### Biaxial strain in the (010) plane as a handle on the minimum direct gap of Al2InN3 (Cc)

The goal is to find the biaxial strain in the (010) plane at which the minimum direct gap for Al2InN3 (Cc) comes to 2.97 eV, within 0.01 eV. I ran LAK calculations in VASP 6.6.1 at several settings. The crystal structures were relaxed beforehand with a different method, PBEsol. Keep in mind that runs are only possible at -1.5, -0.75, 0, +0.75 and +1.5 %, so the answer has to be one of those settings.

Starting at 0 %, the result is 2.90 eV. That falls short of the target. To find the direction, the second run is at -0.75 %, giving 2.94 eV. A straight-line fit to the last two runs points to about -1.31 %. The nearest setting is -1.5 %, with a result of 2.97 eV. Good enough, as it's inside the tolerance, and the search ends there.

For reference, this table lists every run from above in the order they were done.

```
strain (%)  minimum direct gap (eV)
0                              2.90
-0.75                          2.94
-1.5                           2.97
```